We look for the biaxial strain in the (11-20) plane that brings the strain normal to the plane of Ag2Au3Pd4Sn3 (P-3m1) to -2.78 % (tolerance 0.30 %), calculating with r2SCAN in VASP. Only a fixed set of settings can be run here: -2.4, -1.2, +1.2 and +2.4 %.

A first run at -1.2 % comes out at 1.46 %.
We are too high at the moment. Since a crystal that is stretched in a plane usually gets thinner across it, +1.2 % is the sensible next step. It comes out at -1.45 %.
The last two runs, joined by a straight line, point to about +2.3 %. So the next run is at +2.4 %, the nearest setting available, and it gives -2.86 %.
Good enough. The search is finished.